The question for LiTlIBr (R3m) is at which share of Tl replaced by K its volume per atom reaches 30.098 Å³, within 0.040 Å³. We are answering it with PBEsol calculations in VASP 6.6.1. Only 0, 33.3, 66.7 and 100 % are open to us as settings for the runs.

Starting from 33.3 %, we get 29.826 Å³. This falls short of the target, and a single run gives no direction, so we added a run at 100 %. The result is 30.223 Å³. A linear estimate from the last two runs points to about 79 %. The nearest available setting is 66.7 %, and it gives 30.020 Å³. Settings 66.7 % and 100 % are neighbours, and the target of 30.098 Å³ lies between their results, but neither result is within the tolerance. The closest is 66.7 %, with 30.020 Å³. A straight line between the two results reaches 30.098 Å³ at about 79 %.